### The biaxial strain in the (0001) plane at which AlGa3In2As6 (P3m1) reaches the target mean nearest-neighbour distance

The task is to determine the biaxial strain in the (0001) plane that brings the mean nearest-neighbour distance of AlGa3In2As6 (P3m1) to 2.4646 Å ± 0.0005 Å, by calculations with LDA in CP2K. Runs can be performed at -0.5, 0, +0.5 and +1 % and at no other settings.

At 0 %, the starting point, the result is 2.4617 Å. So far the result is too low. It is known that stretching a crystal usually moves its atoms apart. The search therefore moves to +0.5 %, which gives 2.4647 Å. This is within the tolerance, and the search ends. For exactly 2.4646 Å, interpolation between the runs suggests a setting of about +0.483 %.